### Which biaxial strain in the (001) plane brings Mg3ZnO4 (Cmmm) to the target volume per atom?

The aim is to find the biaxial strain in the (001) plane at which Mg3ZnO4 (Cmmm) reaches a volume per atom of 9.28 Å³, to within 0.03 Å³. We use PBEsol calculations, run in VASP. We can only run the calculation at -1.2, 0, +1.2 and +2.4 %.

The first run, at 0 %, gives 9.44 Å³.

The value so far is too high. Since stretching a crystal usually gives it more volume, the next setting to try is -1.2 %, which gave 9.27 Å³.

With that, the result is within the tolerance and the search is done.

An interpolation between the runs suggests that exactly 9.28 Å³ corresponds to about -1.13 %.